Finding the biaxial strain in its plane that gives Si3Ge3As2P4 (single layer) the wanted minimum direct gap

We're searching for the biaxial strain in its plane that gives Si3Ge3As2P4 (single layer) a minimum direct gap of 1.754 eV, plus or minus 0.007 eV, by running PBEsol in VASP at several settings. We can only run the calculation at a fixed set of settings, namely 0, +1, +2 and +4 %.

Our first setting is 0 %, and it gives 1.767 eV. So the opening run was at the edge of the range, and it gave too high a value. There is no room to go further out, which means every remaining candidate is on one side. We take +2 % next and get 1.687 eV. The target lies between the results at 0 % and +2 %, so we try +1 %, which sits between them. It gives 1.733 eV. The search ends without a match. Settings 0 % and +1 % are neighbours, and the target of 1.754 eV lies between their results, but neither result is within the tolerance. The closer of the two is 0 %, at 1.767 eV. Drawing a straight line between the two results, the target would be reached at about +0.4 %.